The target here is a lattice parameter a of 2.806 Å for AlBN2 (P3m1), accepted within 0.007 Å. Runs at different values of the pressure are calculated with PBE in VASP until one meets it. The set of settings for which runs can be carried out is fixed to 0, 5, 10 and 20 GPa.

A first run is made at 10 GPa. It gives 2.820 Å.

So far the value is too high. It is known that pressure usually shortens the lattice parameters, and this points to 20 GPa as the next setting. The run there returns 2.786 Å. The search ends without a setting inside the tolerance. Between 10 GPa and 20 GPa, two adjacent settings, the result passes through 2.806 Å, yet neither run is close enough. The nearer one is 10 GPa, giving 2.820 Å, and a linear estimate puts the target at roughly 14.1 GPa.